Which of 11 point defects in crystals that contain nitrogen has a substitution energy of 4.394 eV, within 0.200 eV? To find out, we calculate the substitution energy with PBEsol in the unnamed code for one candidate after another. The table below lists the change in volume per atom of each candidate, taken from earlier calculations.

| candidate | crystal structure | defect | change in volume (%) |
|---|---|---|---|
| AgBC4N4 | P-43m | Se-doped, cell of 40 atoms | 3.21 |
| ZrZnN2 | P3m1 | Ge-doped, cell of 36 atoms | 3.03 |
| TiNbCN | R3m | Zr-doped, cell of 28 atoms | 1.96 |
| YAl3In2N6 | P3m1 | O-doped, cell of 48 atoms | -0.35 |
| ZrHf3Ti2N6 | C2/m | V-doped, cell of 24 atoms | -0.50 |
| Al2InN3 | Cm | O-doped, cell of 36 atoms | 0.37 |
| Ga6PN5 | Cm | O-doped, cell of 24 atoms | 1.31 |
| TaNb4N5 | P-6m2 | Ti-doped, cell of 40 atoms | -0.56 |
| TaNbN2 | P-6 | P-doped, cell of 36 atoms | 2.96 |
| Sn3N4 | P31c | C-doped, cell of 28 atoms | 0.51 |
| WN | WC type | Se-doped, cell of 36 atoms | 3.84 |

The choice is guided by what earlier results show for point defects in crystals that contain nitrogen: where the change in volume per atom is larger, the substitution energy is mostly higher as well.

First we calculate V-doped ZrHf3Ti2N6, which gives 1.640 eV. Too low. Moving to a larger change in volume per atom, the search takes Zr-doped TiNbCN, at 1.96 %, which returns 0.235 eV. This did not go as the rule of thumb suggested: Zr-doped TiNbCN is further from the target. The change in volume per atom is only part of the picture, so we continue. Since the value falls short of the target, Se-doped WN was taken next because of its larger change in volume per atom of 3.84 %. The result is 4.327 eV. Se-doped WN gives 4.327 eV and meets the target. In total we needed three runs.